This section determines the strain along [0001] under uniaxial stress at which In3B3AsP5 (P3m1) has a density of 4.428 g/cm³, within 0.004 g/cm³, using PBE in GPAW 26.7.0. Calculations can only be run at -2, -1, 0, +1 and +2 %.

The search begins at +2 %, which gives 4.415 g/cm³. It is known that stretching a crystal usually lowers its density. As the current value is too low, the next setting is 0 %, and it gives 4.459 g/cm³. According to a straight line through the last two runs, about +1.4 % should meet the target. The run at +1 %, the closest setting, gives 4.437 g/cm³. No setting reaches the target. The results for the neighbouring settings +1 % and +2 % lie on either side of 4.428 g/cm³, but neither is within the tolerance. Closest is +1 %, at 4.437 g/cm³. A straight line between the two results crosses 4.428 g/cm³ at about +1.4 %.